Calculations with LDA in CP2K are used to determine the share of Se replaced by Te at which SnPbSeS (P4/mmm) attains a lattice parameter a of 4.27 Å, to within 0.01 Å. Only the settings 0, 25, 50, 75 and 100 % are open to calculation, which means that the value in question has to be located within this fixed set.

We begin at 50 %, where the calculation gives 4.21 Å. The value so far lies below the target, but one run alone does not reveal the direction in which to move, so a second is made at 75 %, giving 4.24 Å. A straight line through the last two runs reaches the target at about 100 %. The nearest available setting is 100 %, which gives 4.27 Å. This meets the target: at 100 % the result is 4.27 Å, after three runs in all.